The question here is which of 10 oxygen-doped crystals that contain nitrogen has a change in volume per atom of −0.38 %, within 0.03 %. The change in volume per atom is calculated with PBEsol in Quantum ESPRESSO, one candidate at a time.

Earlier calculations give the distance to the site's neighbours for every candidate, as follows:

```
candidate,crystal structure,defect,mean distance to neighbours (Å)
WMoN2,P6_3/mmc,"O-doped, cell of 32 atoms",2.2284
BN,zinc blende,"O-doped, cell of 54 atoms",1.6525
Hf4CN2,I-4m2,"O-doped, cell of 35 atoms",2.3144
Hf2TiN3,Immm,"O-doped, cell of 30 atoms",2.2786
YSc2N3,I4/mmm,"O-doped, cell of 30 atoms",2.3384
Al3B5N8,Cm,"O-doped, cell of 32 atoms",1.6225
ScN,rock salt,"O-doped, cell of 32 atoms",2.2638
TaNb3N4,P-6m2,"O-doped, cell of 32 atoms",2.2303
V3Ga3N8,P-6,"O-doped, cell of 28 atoms",1.8880
ZrTiN,Pmn2_1,"O-doped, cell of 24 atoms",2.1775
```

For oxygen-doped crystals that contain nitrogen, earlier results suggest that the distance to the site's neighbours and the change in volume per atom mostly move in opposite directions: a larger distance to the site's neighbours tends to mean a smaller change in volume per atom. I chose the candidates with this in mind.

First came O-doped Hf4CN2. Its change in volume per atom came out at 0.02 %. Too high, so the search moved to a larger distance to the site's neighbours. The next candidate, O-doped YSc2N3 with 2.3384 Å, gave −0.37 %. That matches the target of −0.38 % within the tolerance, so this is the crystal I was looking for. It took two runs to find it.